Using VASP 6.6.1 and HSE06, the band gap of 11 crystals that contain fluorine is calculated one candidate at a time until a value of 3.1 eV within 0.2 eV is found. All structures had previously been relaxed using r2SCAN. Values of mean atomic mass, already known, are tabulated for the candidates below.

| candidate | structure | mean atomic mass (u) |
|---|---|---|
| SrHF | P4/nmm | 36 |
| CaPbF4 | P4/mmm | 54 |
| SnF3 | Fm-3m | 44 |
| GeF3 | Fm-3m | 32 |
| Cs2CoF6 | Fm-3m | 49 |
| PbF3 | Fm-3m | 66 |
| BaScGeF | P4/nmm | 68 |
| SiF3 | Fm-3m | 21 |
| NaScF4 | R-3m | 24 |
| InF | rock salt | 67 |
| RbCdF3 | cubic perovskite | 51 |

Among crystals that contain fluorine, a higher mean atomic mass has mostly gone with a smaller band gap in earlier results. The choice of candidate is guided by this.

Calculation of the first candidate, InF, yields 1.6 eV.

As the last value lies below the target, RbCdF3, with a lower mean atomic mass of 51 u, follows. It yields 5.2 eV.

With the result too high, PbF3 is calculated next, as its mean atomic mass of 66 u is higher. The value obtained is 3.2 eV.

This crystal is therefore the one sought, and the search ends after three runs.